The target is a transverse speed of sound of 3.400 km/s, with a tolerance of 0.100 km/s, among 9 crystals that contain vanadium. Each candidate is calculated in turn with PET-OMAD-S in UPET. Earlier calculations give the volume per atom for every candidate, as listed here.

| candidate | volume per atom (Å³) |
|---|---|
| VN (NiAs type) | 8.399 |
| Ta6VC7 (Immm) | 10.673 |
| V2AlC (R-3m) | 11.797 |
| Zr2VB6 (R-3m) | 9.342 |
| VIr3 (Cu3Au type) | 13.649 |
| TaVWN3 (Amm2) | 9.752 |
| HfV2Si3 (Cmmm) | 14.133 |
| ZrTi2VN2 (Amm2) | 12.467 |
| Mg2VGaP4 (I-4) | 21.891 |

Guided by earlier results for crystals that contain vanadium, the search assumes that a larger volume per atom mostly means a lower transverse speed of sound.

The search begins with ZrTi2VN2, which gives 4.672 km/s. With the result too high, HfV2Si3 follows, having a larger volume per atom of 14.133 Å³. It gives 2.736 km/s. Drawing a straight line through the last two points, the target lies near a volume per atom of 13.562 Å³. The closest candidate left is VIr3, at 13.649 Å³, with a result of 3.341 km/s. Here the search is complete. This is the crystal that matches 3.400 km/s.